## Searching crystals of three elements for a target formation energy

We look among 10 crystals of three elements for one with a formation energy of -0.67 eV/atom, to within 0.07 eV/atom. Each candidate is calculated separately with LDA in VASP 6.6.1. Previous calculations provide the mean nearest-neighbour distance for every candidate:

| candidate | mean nearest-neighbour distance (Å) |
|---|---|
| ZrTi7Si8 (Pmmm) | 2.609 |
| La2CeIr9 (R3m) | 2.731 |
| NbAlOs2 (Heusler) | 2.667 |
| Zr3NbN4 (P-6m2) | 2.224 |
| Al2CuRh (P4/mmm) | 2.546 |
| MgCuO2 (P-6m2) | 1.989 |
| TaW14Mo (I-42m) | 2.565 |
| TiNi2Sb (Heusler) | 2.596 |
| TiAl2Rh (P3m1) | 2.603 |
| Au2PdSn (Heusler) | 2.811 |

In earlier results for crystals of three elements, candidates with a larger mean nearest-neighbour distance mostly showed a higher formation energy. That trend guides the selection here.

The first candidate is TaW14Mo, and its formation energy comes out at 0.07 eV/atom. Since the value is too high, the next choice is Zr3NbN4, whose mean nearest-neighbour distance of 2.224 Å is smaller. It yields -1.98 eV/atom. The result falls short, so we pick Al2CuRh, with a larger mean nearest-neighbour distance of 2.546 Å. Its result is -0.67 eV/atom. That result is within the tolerance, so this crystal is the one sought.